## Target density for SiGe3 (R3m): a search over biaxial strain in the (0001) plane

At which biaxial strain in the (0001) plane does the density of SiGe3 (R3m) come to 4.709 g/cm³, within 0.008 g/cm³? Calculations with Tersoff, run in LAMMPS, are used to settle this. The available settings are -2.25, -1.5, -0.75 and 0 %, and runs at any other setting are not possible.

The initial run is made at 0 % and returns 4.655 g/cm³. The latest result is too low. The next setting is taken from the side indicated by the fact that stretching a crystal usually lowers its density, so the search proceeds to -1.5 %, where the value is 4.767 g/cm³. A linear estimate based on the last two runs gives about -0.72 %, and the run at the nearest available setting, -0.75 %, results in 4.711 g/cm³. Since the result falls inside the tolerance, the search is complete after three runs.

The following table gathers the runs from the preceding steps, kept in the order in which they were made.

```
strain (%)  density (g/cm³)
0                     4.655
-1.5                  4.767
-0.75                 4.711
```